Maximum zone-centre phonon frequency without LO shift of YAgO2 (P6_3/mmc) as a function of biaxial strain in the (11-20) plane

Below, the biaxial strain in the (11-20) plane is varied for YAgO2 (P6_3/mmc) until its maximum zone-centre phonon frequency without LO shift lies within 1 cm⁻¹ of 662 cm⁻¹. The calculations were done in VASP 6.6.1 with PBEsol. Keep in mind that runs exist for -1.5, -1, -0.5 and 0 % only.

The search begins with a run at −1 %. The result is 670 cm⁻¹. This value is too high. With only one run we cannot tell in which direction to move, so we try −1.5 % next and get 679 cm⁻¹. The last two runs, joined by a straight line, point to about −0.56 %. The nearest available setting is −0.5 %. It gives 662 cm⁻¹. With this result the target of 662 cm⁻¹ is met, and the search ends.